Hf2VSe6 (single layer) and the biaxial strain in its plane needed for a target mean nearest-neighbour distance

We look for the biaxial strain in its plane that brings the mean nearest-neighbour distance of Hf2VSe6 (single layer) to 2.5969 Å, within 0.0007 Å, using PBE calculations in VASP. Only the settings -1, -0.5, 0, +0.5 and +1 % are available for calculation.

Starting at 0 %, we get 2.6044 Å. So far the result is too high, and physics points the way: stretching a crystal usually moves its atoms apart. The search therefore tries -0.5 % and obtains 2.6009 Å. A linear estimate places the target around -1.07 %. We take the nearest setting, -1 %, and obtain 2.5973 Å. That meets the target of 2.5969 Å within the tolerance, so no further runs are needed.